Finding the biaxial strain in the (0001) plane that gives Ag3SbS3 (R3c) the band gap we want

The question here is simple: which biaxial strain in the (0001) plane gives Ag3SbS3 (R3c) a band gap of 0.88 eV, to within 0.01 eV? We answer it step by step with HSE06@PBE calculations in GPAW. The crystal structures used here had already been relaxed with LDA, which is a different method. Only the following settings are available for the runs: -2.4, -1.2, 0, +1.2 and +2.4 %.

The first run, at 0 %, gives 1.00 eV. We are above the target, and we cannot tell from one result which way to go. A run at −1.2 % gives 0.94 eV.

A linear estimate from the last two runs points to about −2.4 %. The nearest setting we can use is −2.4 %, and it gives 0.88 eV. That is close enough to the target of 0.88 eV, and we can stop.